The question here is the biaxial strain in the (0001) plane at which SiSn7 (P3m1) attains a volume per atom of 32.512 Å³, within 0.080 Å³, and it is answered by calculations with r2SCAN in VASP 6.6.1. Runs could be performed at -1.5, -0.75, 0, +0.75 and +1.5 % and at no other settings.

At +1.5 %, the first run yields 34.056 Å³. The value so far was too high. Since stretching a crystal usually gives it more volume, the next run moved to +0.75 %, which gave 33.659 Å³.

On a straight line through the two latest results, the target falls at about -1.42 %, and the run at -1.5 %, the nearest available setting, gives 32.486 Å³. That result is within the tolerance, and no further runs were needed.